# Locating a crystal of a given refractive index among crystals of four elements

Among 12 crystals of four elements, we look for a refractive index of 1.543, within 0.050, and run PBEsol in VASP 6.6.1 on one candidate at a time.

Earlier calculations give the band gap of each candidate, as the table lists.

| candidate | structure | band gap (eV) |
|---|---|---|
| HfTi2SiO8 | Pmm2 | 1.6 |
| HfTiN2F2 | P-4m2 | 2.2 |
| LaAl2InO6 | R32 | 1.9 |
| Pb2SeSO6 | Pm | 2.9 |
| Mg2Zn2CdTe5 | Imm2 | 1.4 |
| Sr2TaBiO6 | Pmm2 | 1.8 |
| Mg3PbSe2S2 | Cmmm | 1.1 |
| Hf2TiGeO8 | P2/m | 2.1 |
| CsKMg2F6 | Fm-3m | 6.7 |
| Ag5PS4Cl2 | Amm2 | 1.4 |
| Na3PN2O6 | Imm2 | 2.3 |
| Sr2BBrN2 | R-3m | 2.4 |

Among crystals of four elements, a larger band gap mostly goes with a lower refractive index, according to earlier results. The search uses this to pick the next candidate. The first candidate is HfTiN2F2, and its refractive index comes out as 2.816. The result exceeds the target. We therefore pick CsKMg2F6, whose band gap is larger at 6.7 eV, and obtain 1.517. It is the crystal the search is after, so no further candidate is checked.